# Searching crystals of space group P4/mmm that contain oxygen for a given density

Problem: which of the 13 crystals of space group P4/mmm that contain oxygen has a density of 3.870 g/cm³, to within 0.200 g/cm³? The density is calculated with MACE-MPA-0 in MACE, one candidate at a time.

Known values of mean atomic mass for the candidates:

| candidate | mean atomic mass (u) |
|---|---|
| VRuBi2O6 | 66.6 |
| SrLi2TaNbO7 | 40.6 |
| LiMg6FeO8 | 21.0 |
| BaCaTa2O6 | 63.5 |
| CsLiNb2O6 | 42.2 |
| BaSr2Ru3O9 | 50.7 |
| Hf2AlAgO6 | 58.8 |
| TiCdSeO2 | 54.2 |
| LiHf2BiO6 | 66.9 |
| Sr2TiVO6 | 37.0 |
| TiCdSO2 | 44.9 |
| CaZnGe2O6 | 34.7 |
| Sr2GaAgO4 | 52.1 |

In earlier results for crystals of space group P4/mmm that contain oxygen, the mean atomic mass and density mostly rise together, a higher mean atomic mass going with a higher density. This shapes the choice. Starting with VRuBi2O6, the calculated density is 8.882 g/cm³. Too high, so LiMg6FeO8 is tried next, with its lower mean atomic mass of 21.0 u. Result: 3.584 g/cm³. Below target, so the next candidate has a higher mean atomic mass. This is CaZnGe2O6, at 34.7 u, giving 5.446 g/cm³. Conclusion: the search, which took three runs, did not turn up a suitable crystal. By the guiding rule and the values obtained, the mean atomic mass ought to lie between 21.0 u and 34.7 u. No untried candidate is in that range. The result nearest to it came from LiMg6FeO8, at 3.584 g/cm³.